The question considered here is at which biaxial strain in the (0001) plane the density of Ti2VSe2S4 (P3m1) reaches 4.472 g/cm³, to within 0.008 g/cm³. It is answered by calculations with PBE+D3(BJ) in the unnamed plane-wave code. It should be understood that results can be obtained solely at -3, -2, -1 and 0 %.

At 0 %, the starting point, the result is 4.371 g/cm³. The next run uses −2 % and gives 4.476 g/cm³. This setting was chosen because the value so far was too low, and stretching a crystal usually lowers its density. The deviation from the target is within the tolerance, and the search ends here.